This entry documents a search for the share of Sn replaced by Ge at which SrCaSn (Pnma) attains a density of 3.725 g/cm³ (tolerance 0.010 g/cm³), using PET-OMat-S in UPET 0.3.1. Results exist for the settings 0, 25, 50, 75 and 100 % only. Intermediate settings were not computed.

The run at 0 %, the first of the series, gives 3.860 g/cm³. The search began at the end of the range of settings. That result exceeded the target, which leaves settings in only one direction. Accordingly, 25 % followed, with a result of 3.794 g/cm³. From the last two points, a linear estimate puts the target at roughly 51 %. The nearest setting is 50 %, where the result is 3.724 g/cm³. The search therefore ends, having required three runs in total.